For ZnTe (wurtzite) I look for the share of Te replaced by S that brings the density to 4.782 g/cm³, give or take 0.070 g/cm³, using HSE06 in VASP. The settings available to me are 0, 16.7, 66.7, 83.3 and 100 %, and no others.

I start at 16.7 %, which gives 5.387 g/cm³. The value is above the target, but one point is not enough to know which way to go. At 66.7 % I get 4.743 g/cm³. The run at 66.7 % gives 4.743 g/cm³, which meets the target. I stop here after two runs.